**Biaxial strain in the (111) plane as a control parameter for the volume per atom of Sn (diamond)**

The biaxial strain in the (111) plane at which the volume per atom of Sn (diamond) equals 34.675 Å³ within 0.100 Å³ is sought. Calculations are carried out with r2SCAN+rVV10 in VASP. The available settings are limited to -1.2, 0, +1.2 and +2.4 %, and no runs are possible at other values.

At +2.4 %, a value of 36.051 Å³ is obtained in the first run. The next setting is 0 %, since the value so far is too high and stretching a crystal usually gives it more volume. The run with 0 % returns 34.904 Å³. Since the last change brought the value closer but not yet to the target, a run at −1.2 %, beyond the previous setting, is carried out and yields 34.302 Å³. The search is closed without a setting that meets the tolerance. For −1.2 % and 0 %, neighbouring settings, the results enclose the target of 34.675 Å³, but both miss it by more than allowed. 0 % gives the closer result, 34.904 Å³. From a linear fit through the two results, about −0.5 % is estimated for the target.